In this exercise we ask at which biaxial strain in the (001) plane the volume per atom of CrMoSb4 (P2/m) reaches 22.495 Å³, within 0.020 Å³. We answer the question with PBEsol calculations in VASP 6.6.1. Only -1.5, -1, -0.5 and 0 % are available as settings for the runs, and any answer must be chosen from among them.

The first calculation, at -1 %, yields 22.199 Å³.

Our current result is too low, and we know that stretching a crystal usually gives it more volume. This tells us which side of the range to search, and the next run, with 0 %, gives 22.488 Å³.

This result is within the tolerance, which completes the search.